# Search among crystals with the wurtzite structure for a target effective hole mass

Among 8 crystals with the wurtzite structure, one with an effective hole mass of 0.342 mₑ within 0.009 mₑ is sought. PBE calculations in GPAW treat one candidate at a time. The crystal structures were relaxed beforehand with PBEsol.

Known band gap of the candidates, from earlier calculations:

```
candidate	band gap (eV)
BeSe	4.21
BP	1.11
BeO	7.56
BeTe	2.97
ZnS	2.29
BeS	4.80
InP	0.75
ZnO	0.79
```

In earlier results for crystals with the wurtzite structure, those whose band gap is larger mostly have a larger effective hole mass. The selection follows this rule, restricted to crystals with the wurtzite structure.

InP comes first and gives 0.160 mₑ. The result falls short of the target. Next is BeTe, whose band gap is larger at 2.97 eV, and it gives 0.341 mₑ. This matches the target of 0.342 mₑ within the tolerance, so the crystal is the one looked for.